## Searching among crystals of space group P6/mmm for a target volume per atom

Which of 10 crystals of space group P6/mmm has a volume per atom of 18.16 Å³, within 0.70 Å³? To answer this, the volume per atom was calculated one candidate at a time using PBE in VASP 6.6.1.

The mean atomic mass of every candidate is already known and is listed in the table below.

| candidate | mean atomic mass (u) |
|---|---|
| NbSnTe4 | 120 |
| Be4B2Se | 20 |
| Ca2SiC6 | 20 |
| CsSn2 | 123 |
| AlB2P3 | 24 |
| VCrC2 | 32 |
| Ba2Ir | 156 |
| W2B5 | 60 |
| SiGe4 | 64 |
| NaB2 | 15 |

The choice of candidates was guided by earlier results for crystals of space group P6/mmm, which show that those with a higher mean atomic mass mostly have a larger volume per atom as well.

The first calculation was done for VCrC2, and the result is 14.38 Å³.

The value is below the target, so the search moves to a candidate with a higher mean atomic mass. This is W2B5, whose mean atomic mass is 60 u, and it gives 11.43 Å³.

Contrary to the rule of thumb, the result for W2B5 went away from the target, showing that the mean atomic mass is not all that counts, and so the search carries on. Because the last result is too low, SiGe4 was taken next, as its mean atomic mass of 64 u is higher, and the calculation gives 18.78 Å³.

With a result of 18.78 Å³, SiGe4 meets the target of 18.16 Å³, and the search was completed in three runs.